Calculations with PBEsol in VASP 6.6.1 are used to find a suitable pressure for TaNbO4 (Cmmm). The target is a lattice parameter a of 6.954 Å. The tolerance is 0.004 Å. Calculations are restricted to the settings 0, 3, 6 and 9 GPa.

A first calculation is made at 6 GPa. It returns 6.929 Å.

The current value is too low. It is known that pressure usually shortens the lattice parameters. The search therefore moves to 0 GPa, which gives 6.977 Å.

A straight line through the last two runs reaches the target at about 2.9 GPa. The nearest available setting is 3 GPa. The run at 3 GPa gives 6.953 Å.

This value lies within the tolerance. The search is complete after three runs.